# Tuning the uniaxial stress of BaP2H4O4 (Ccce) through the strain along [001] under uniaxial stress

The aim of this part of the work was to locate the strain along [001] under uniaxial stress for which the uniaxial stress of BaP2H4O4 (Ccce) equals -0.205 GPa within a tolerance of 0.040 GPa. The calculations were carried out with MACE-MPA-0+D3(BJ) in MACE. Since runs are possible only at -1, -0.5, +0.5 and +1 %, the answer is restricted to these values.

We began at +1 %, where the calculation yields 0.409 GPa.

It is known that more stretching needs more tensile stress. As the current result was too high, this pointed to -0.5 % as the next setting, and the run there gave -0.193 GPa.

This is close enough to the target of -0.205 GPa to fall within the tolerance, which ended the search.